Finding a target band gap among crystals that contain gallium

Which of 10 crystals that contain gallium has a band gap of 1.624 eV, within 0.070 eV? The band gap is calculated with PBEsol+D3(BJ) in Quantum ESPRESSO, one candidate at a time. Before these calculations, the structures were relaxed with a different method, PBEsol.

For all candidates, the mean atomic mass is known in advance. It is given below.

```
candidate            mean atomic mass (u)
Al2GaIn3P6 (P3m1)                   54.50
Cs2Ga2Br3Cl3 (Fmm2)                 75.13
GaInSb2 (P3m1)                     107.02
MgGa4CdO8 (F-43m)                   38.83
GaInAs2 (Cm)                        83.60
Ga4InSbP4 (R3m)                     63.94
Ga4AsPN2 (Pm)                       51.60
GaB3SbAs3 (Pmm2)                    56.08
AlGa2P3 (I-4m2)                     43.23
Ga3InO6 (Cm)                        42.00
```

The choice follows a trend seen in earlier results for crystals that contain gallium. Those with a higher mean atomic mass mostly have a smaller band gap.

1. First comes Al2GaIn3P6. Its result is 0.808 eV.
2. This is too low. So a crystal with a lower mean atomic mass is next: MgGa4CdO8, with a mean atomic mass of 38.83 u. It gives 2.298 eV.
3. The last two results define a straight line. It meets the target at a mean atomic mass of about 45.92 u. AlGa2P3, at 43.23 u, is nearest among those left. It yields 1.471 eV.
4. A linear estimate from the last two results points to a mean atomic mass near 42.42 u. The closest remaining candidate is Ga3InO6 (42.00 u). Its result is 1.672 eV.

This is the crystal that was sought.